Ba2TiSnO6 (P4/mmm): matching a target in-plane stress by adjusting the biaxial strain in the (110) plane

This search asks which biaxial strain in the (110) plane gives Ba2TiSnO6 (P4/mmm) an in-plane stress of −3.620 GPa, within 0.300 GPa. The calculations are done with PBEsol in VASP 6.6.1. Runs can be done at -1, -0.5, +0.5 and +1 %, but not at any setting in between or beyond.

We start at −0.5 % and get −1.757 GPa.

The current result is too high. Given that more stretching needs more tensile stress, the setting −1 % is the sensible next step, and it yields −3.592 GPa.

That falls close enough to −3.620 GPa, and the search is done.